Using rSCAN in VASP, we look for the biaxial strain in the (0001) plane that brings the mean nearest-neighbour distance of NaScO2 (R-3m) to 2.201 Å, within 0.003 Å. Now, runs can be done at 0, +1.5, +3 and +4.5 %, but not at any other setting.

Beginning at +4.5 %, the result is 2.253 Å. What we have so far is too high. Physics helps here: stretching a crystal usually moves its atoms apart. Following that, the next setting is +1.5 %, and it gives 2.220 Å. Following a straight line through the last two results lands us near -0.2 %. Running at the closest setting, 0 %, we get 2.203 Å. This lands close enough to 2.201 Å, so we are done after three runs.